The goal is a crystal with a longitudinal speed of sound of 3.1 km/s, within 0.1 km/s, from among 11 crystals of space group Pm that contain selenium. Each candidate is computed separately using PET-MAD-S 1.6 in UPET 0.3.1. The mean nearest-neighbour distance of each candidate is known from earlier calculations and is listed below.

\begin{tabular}{lr}
\hline
candidate & mean nearest-neighbour distance (Å) \\
\hline
Hg6TeSe3S2 & 2.64 \\
Mg2Zn2TeSeS2 & 2.45 \\
Sc2Sb2Te5Se & 2.87 \\
Zn6TeSe3S2 & 2.41 \\
Li2SeC2SN2 & 1.50 \\
Zn3CdSeS3 & 2.37 \\
Zn4TeSe2S & 2.42 \\
Sn2Te2SeS & 2.76 \\
ZnCd3TeSe2S & 2.53 \\
Zn3Cd3Te4Se2 & 2.61 \\
Zn8TeSe2S5 & 2.37 \\
\hline
\end{tabular}

Among crystals of space group Pm that contain selenium, a larger mean nearest-neighbour distance has mostly gone with a lower longitudinal speed of sound in earlier results. The choice of candidates follows this. The first candidate is Mg2Zn2TeSeS2. Its longitudinal speed of sound comes out as 4.7 km/s. The value lies above the target. Next comes Sc2Sb2Te5Se, which has a larger mean nearest-neighbour distance, namely 2.87 Å, and gives 3.1 km/s. The search is complete. This crystal is the one that was looked for.